# Locating a desired band gap among crystals of space group Cm

We screened 14 crystals of space group Cm for a band gap of 2.157 eV, within 0.100 eV, by calculating one candidate at a time with HSE06@PBE in GPAW. Structural relaxation had been performed beforehand with PBE. Each candidate is listed below together with its known mean atomic mass.

| candidate | mean atomic mass (u) |
|---|---|
| GaIn3P4 | 67 |
| GeSnTe2 | 112 |
| YAl2N3 | 31 |
| Mg5CdTe3Se2S | 67 |
| In2TeS | 97 |
| Mg6Te3Se2S | 60 |
| Zn2Cd3Te2Se2S | 91 |
| AlGaB4As6 | 49 |
| Sb4Te5Se | 120 |
| WMoPb4O10 | 79 |
| Al5GaSbP5 | 40 |
| Al8GaInP10 | 36 |
| Al6AsPN4 | 27 |
| Ga3In3AsP5 | 65 |

For crystals of space group Cm, earlier results indicated that the band gap was mostly smaller when the mean atomic mass was higher. The choice of candidates followed this trend.

First, 0.988 eV was obtained for AlGaB4As6.

The value lay below the target, and the search moved to a lower mean atomic mass. The candidate Al6AsPN4, with a mean atomic mass of 27 u, gave 3.039 eV.

From a straight line through the two latest results, the target was expected near a mean atomic mass of 36 u. We therefore calculated Al8GaInP10, with 36 u, and obtained 2.247 eV.

This crystal was accordingly the one sought, and no further candidates were examined after three runs.